The question here is the thickness of a film with (110) faces at which CuPN2 (I-42d) attains a mean nearest-neighbour distance of 1.6892 Å, within 0.0020 Å, and it is answered by calculations with LDA in GPAW 26.7.0. Runs could be performed at 4.6, 6.2, 7.7 and 9.3 Å and at no other settings.

The first run, at 7.7 Å, gives 1.6990 Å. The value exceeds the target, and with only one run the direction is unknown. A second run at 4.6 Å gives 1.6624 Å. Since the results at 4.6 Å and 7.7 Å bracket the target, 6.2 Å, which lies between them, comes next and gives 1.6878 Å. The result falls within the tolerance, which concluded the search.

All of the runs just described appear in the table below, arranged in the order they were performed.

```
thickness (Å)  mean nearest-neighbour distance (Å)
7.7                                         1.6990
4.6                                         1.6624
6.2                                         1.6878
```